Calculations with PBEsol in VASP 6.6.1 were run one candidate at a time to find which of 12 films with (111) faces that contain gold gives a surface energy of 1.84 J/m² within 0.04 J/m². Earlier calculations had given the following values of mean nearest-neighbour distance for the candidates.

| candidate | crystal structure | film | mean nearest-neighbour distance (Å) |
|---|---|---|---|
| Cd3Au(111) | Cu3Au type | 9.8 Å | 2.935 |
| Al2Au(111) | antifluorite | 6.9 Å | 2.573 |
| ZnAu3(111) | Cu3Au type | 7.0 Å | 2.817 |
| NiAu3(111) | Cu3Au type | 9.1 Å | 2.721 |
| Au(111) | fcc | 14.1 Å | 2.882 |
| In2Au(111) | antifluorite | 11.3 Å | 2.836 |
| Ag3Au(111) | Cu3Au type | 4.7 Å | 2.865 |
| Co3Au(111) | Cu3Au type | 8.4 Å | 2.444 |
| CuAu3(111) | Cu3Au type | 6.9 Å | 2.749 |
| Au3Pt(111) | Cu3Au type | 9.3 Å | 2.818 |
| LiAu3(111) | Cu3Au type | 6.9 Å | 2.793 |
| AuPd3(111) | Cu3Au type | 11.3 Å | 2.763 |

The candidates were ordered using a trend found in earlier results for films with (111) faces that contain gold: those with a larger mean nearest-neighbour distance mostly had a lower surface energy.

The first candidate was Au(111), with a surface energy of 0.99 J/m².

With the result too low, the search moved to a smaller mean nearest-neighbour distance: Al2Au(111) (2.573 Å), which gave 1.19 J/m².

Too low. The next candidate, Co3Au(111), had a smaller mean nearest-neighbour distance (2.444 Å) and gave 1.81 J/m².

The requirement was met, and no further crystals were examined.